This search looks among 12 crystals of space group P3m1 for a density of 5.32 g/cm³ within 0.10 g/cm³. Each candidate is calculated in turn with PBE+D3(BJ) in the unnamed code.

The mean atomic mass is already known for each candidate and is listed below.

| candidate | mean atomic mass (u) |
|---|---|
| TaWTe2S2 | 114.02 |
| Nb2Mo2TeSe7 | 88.18 |
| InCuBr4 | 83.00 |
| TlAuS2 | 116.37 |
| ZrPI | 83.03 |
| NbWTe2S2 | 99.34 |
| Sn2TeSe2S | 92.50 |
| VSnS4 | 49.65 |
| VWTe2S2 | 92.35 |
| HfWSeS3 | 89.58 |
| Pt2Se3S | 109.86 |
| Nb2W2Se7S | 94.86 |

For crystals of space group P3m1, earlier results indicate that density is mostly higher where mean atomic mass is higher. The search uses this to pick candidates.

A first calculation on Nb2W2Se7S yields 7.81 g/cm³.

Since the result is above the target, InCuBr4 is chosen next for its lower mean atomic mass of 83.00 u. Its result is 5.32 g/cm³.

Here the result is within the tolerance around the target 5.32 g/cm³, so this is the crystal sought.